Target ionisation energy among films with (100) faces

Among 14 films with (100) faces, I search for an ionisation energy of 5.657 eV within 0.080 eV, using PBEsol in VASP 6.6.1 for one candidate after another.

I list below the band gap of each candidate, as known from earlier calculations.

| candidate | crystal structure | film | band gap (eV) |
|---|---|---|---|
| YSc2In3N6(100) | C2/m | 7.0 Å | 1.24 |
| Al2Ga2InP5(100) | Imm2 | 3.9 Å | 1.70 |
| Na2AgH3S3(100) | – | 11 Å, Ag at the surface | 1.68 |
| GaIn4As4P(100) | I-4m2 | 8.4 Å | 0.88 |
| Mg2Zn2HgSe5(100) | I-4m2 | 8.3 Å | 1.39 |
| GaIn4P5(100) | Imm2 | 8.2 Å | 1.23 |
| NbAlO4(100) | C2/m | 5.8 Å | 3.68 |
| MnZnCl2F2(100) | Cmmm | 6.8 Å | 1.20 |
| CdCu2GeSe4(100) | I-42m | 5.7 Å | 0.79 |
| Ba2Mn2Se2OF2(100) | I4/mmm | 4.2 Å | 0.47 |
| Ga2PN(100) | Pmn2_1 | 5.2 Å | 1.51 |
| TiCdCu2S4(100) | I-42m | 10.9 Å | 0.76 |
| CuSbS2(100) | Pnma | 12.0 Å | 0.26 |
| ZrO2(100) | P4_2/nmc | 3.6 Å | 3.51 |

Among films with (100) faces, those with a larger band gap have mostly shown a higher ionisation energy in earlier results. I relied on this when selecting candidates.

The first candidate is GaIn4As4P(100), with an ionisation energy of 4.934 eV.

That is too low, so I take a crystal with a larger band gap next: Na2AgH3S3(100), with 1.68 eV. It gives 5.688 eV.

This is the crystal I was looking for.